# Biaxial strain in the (100) plane and the volume per atom of Cu4Ag3Pt (Pmm2)

We seek the biaxial strain in the (100) plane at which Cu4Ag3Pt (Pmm2) has a volume per atom of 14.369 Å³, within 0.004 Å³. The answer comes from EAM calculations in LAMMPS 22 Jul 2025. The calculations can be done at 0, +0.5, +1 and +1.5 % only.

First, a run at 0 %. It gives 14.340 Å³. The value so far is too low. It is known that stretching a crystal usually gives it more volume. The next run therefore used +1 % and gave 14.398 Å³.

Drawing a straight line through the last two results gives about +0.50 %. The run at +0.5 %, the nearest setting, yields 14.370 Å³. This is within the tolerance, and the search ends.

All runs described above are listed here in order.

```
strain (%),volume per atom (Å³)
0,14.340
1,14.398
0.5,14.370
```